Looking through films with (100) faces for a set value of ionisation energy

Which of these 11 films with (100) faces comes to an ionisation energy of 7.4 eV within 0.1 eV? Candidates are taken one at a time, with LDA calculations in SIESTA 5.4.2. The crystal structures had been relaxed beforehand with PBEsol. Earlier calculations give the following values of band gap for the candidates.

| candidate | crystal structure | film | band gap (eV) |
|---|---|---|---|
| In5SbAs4(100) | I-4m2 | 4.4 Å | 1.2 |
| Ga2InP3(100) | I-4m2 | 5.9 Å | 0.2 |
| ZnGeN2(100) | Pna2_1 | 13.6 Å | 1.1 |
| MgGeN2(100) | Pna2_1 | 13.7 Å | 1.4 |
| Zr3S2O4(100) | – | 8 Å, S at the surface | 1.2 |
| SiGe3(100) | P-4m2 | 13.9 Å, H-capped | 0.8 |
| AlNO4(100) | P2_1 | 11.6 Å | 1.6 |
| Si5Ge(100) | I-4m2 | 7.8 Å, H-capped | 1.1 |
| CsNa3O2(100) | C2/m | 6.7 Å | 1.1 |
| Ga2O3(100) | C2/m | 17.9 Å | 2.1 |
| Ag2Se(100) | P2_12_12_1 | 9.0 Å | 1.0 |

The choice is steered by earlier results for films with (100) faces, in which band gap and ionisation energy mostly rise together, a larger band gap going with a higher ionisation energy. First up is SiGe3(100), which gives 4.4 eV. As the result is below the target, the next candidate should have a larger band gap. AlNO4(100), at 1.6 eV, comes out at 6.9 eV. Too low. Moving to a larger band gap, we try Ga2O3(100) (2.1 eV), which gives 7.4 eV. This is the crystal we were looking for, so the search stops here.